Which of 12 crystals that contain carbon has an effective hole mass of 0.293 mₑ, within 0.060 mₑ? To answer this, the effective hole mass is calculated for one candidate at a time with r2SCAN in GPAW.

Each candidate's band gap, from earlier calculations, appears in the table below.

| candidate | band gap (eV) |
|---|---|
| GeSn6C5 (P31m) | 0.42 |
| GeC7 (Cm) | 1.73 |
| SiC (zinc blende) | 1.75 |
| Si3SnC2 (P321) | 1.15 |
| SrCaC2O6 (Pmc2_1) | 5.50 |
| Cs2PtC2 (P-3m1) | 1.36 |
| Si9C (I-4) | 0.97 |
| SiCO4 (P321) | 6.53 |
| Ti3SiC4 (P-43m) | 1.02 |
| Sc2H2C (I-4m2) | 1.04 |
| GePbC2 (P-4m2) | 0.56 |
| SrLi4CS (P-6m2) | 0.54 |

Previous results show a trend within crystals that contain carbon: a larger band gap mostly goes with a larger effective hole mass. The search uses this to choose.

The search starts with SiCO4, whose effective hole mass is found to be 1.634 mₑ. Too high a result leads to SrCaC2O6, a candidate with a smaller band gap (5.50 eV). The calculation gives 3.976 mₑ. The result for SrCaC2O6 moved away from the target, against the rule of thumb, so the band gap is not all that determines the outcome. The search continues. A smaller band gap is needed after this high result, and GeSn6C5, at 0.42 eV, is calculated next, giving 0.167 mₑ. A straight line through the last two results places the target at a band gap of about 0.59 eV. Of the remaining candidates, GePbC2 comes closest (0.56 eV), and it gives 0.132 mₑ. Contrary to the rule of thumb, GePbC2 gives a value further from the target, which shows that the band gap is not the only factor. Further candidates are calculated. Because the last result is too low, Ti3SiC4 is chosen next for its larger band gap, 1.02 eV. It yields 1.325 mₑ. Since the result exceeds the target, the next candidate is Si9C, with a smaller band gap of 0.97 eV. Its result is 0.338 mₑ. Since its value falls within the tolerance, this crystal is the one sought.